The aim is to find the biaxial strain in the (001) plane that brings the volume per atom of Ti3MoSi8 (C222) to 13.745 Å³, within 0.020 Å³. Each run is a PBEsol calculation in VASP. For reference, the available settings are -1, -0.5, 0, +0.5 and +1 %, and no others.

The search starts at −0.5 %, with a result of 13.511 Å³. The value so far is too low. Since stretching a crystal usually gives it more volume, the next run moves to 0 %, which gives 13.623 Å³. The last two points define a straight line that meets the target at about +0.54 %. At +0.5 %, the closest available setting, the value is 13.736 Å³. The value is now close enough to 13.745 Å³, and the search ends after three runs.